The pressure at which the lattice parameter c of ScIn2AsP2 (P-6m2) reaches 8.96 Å within 0.03 Å is sought. It is determined by PBE+D3(BJ) calculations with GPAW. The settings available for runs are limited to 0, 1.5, 3 and 4.5 GPa.

A first run is made at 0 GPa, giving 9.53 Å.

It is known that pressure usually shortens the lattice parameters. With the current value too high, 1.5 GPa was therefore chosen next, and 9.24 Å was obtained.

From a straight line through the last two results, the target is expected at about 2.9 GPa. The run at 3 GPa, the nearest possible, gives 9.05 Å.

Since the target has not yet been reached in this direction, 4.5 GPa is taken next, with the result 8.91 Å.

The search ends without a match. The results for 3 GPa and 4.5 GPa, which are adjacent settings, bracket 8.96 Å, yet both fall outside the tolerance. 4.5 GPa comes closest, at 8.91 Å. Linear interpolation places the target at roughly 4.0 GPa.